# Target minimum direct gap for GaN (zinc blende): search over shear strain between [110] and [001]

The search looks for the shear strain between [110] and [001] that brings the minimum direct gap of GaN (zinc blende) to 1.53 eV within 0.01 eV, using PBEsol calculations in Elk 10.4.9. Geometries were relaxed with r2SCAN in a preceding step. Calculations can be run at 0, +1.5, +3 and +4.5 % and at no other settings.

Starting at +3 %, the result is 1.60 eV. This is too high, and one run does not show which way to go, so a second run is made at +1.5 %. It gives 1.66 eV.

A straight line through the last two runs reaches the target at about +4.8 %. The nearest available setting, +4.5 %, gives 1.53 eV. The result lies within the tolerance of the target, and the search stops after three runs.